At which pressure does the maximum zone-centre phonon frequency without LO shift of FeNi3 (Cu3Au type) come to 301 cm⁻¹, within 1 cm⁻¹? This is determined here with PBEsol calculations carried out in VASP. It should be kept in mind that the runs are restricted to the settings 0, 2.5, 5 and 7.5 GPa.

The initial run is made at 0 GPa and gives 287 cm⁻¹. The search began at one of the two extreme settings, and the value obtained there was too low. This leaves only the settings on a single side as options, and 2.5 GPa was run next. It gave 294 cm⁻¹. The last two runs define a straight line that crosses the target at about 5.0 GPa. Of the available settings, 5 GPa is closest, and it yields 301 cm⁻¹. This is close enough to the target to end the search, which took three runs in total.

The following table gathers the runs described above and gives them in the order in which they were done.

```
pressure (GPa)  max. phonon at Γ, no LO shift (cm⁻¹)
0                                                287
2.5                                              294
5                                                301
```